At which strain along [1-100] under uniaxial stress does the mean nearest-neighbour distance of SiC (R3m) come to 1.879 Å, within a tolerance of 0.001 Å? Calculations with PET-MAD-S 1.6, carried out in UPET 0.3.1, are used to answer this. Runs were possible at -0.75, 0, +0.75 and +1.5 % only, and the discussion below is confined to these settings.

The first calculation, at 0 %, gives 1.886 Å. At −0.75 %, the calculation gives 1.879 Å. This setting was selected because the preceding value was too high and because stretching a crystal usually moves its atoms apart. This is sufficiently close to the target value of 1.879 Å, and the search ends here.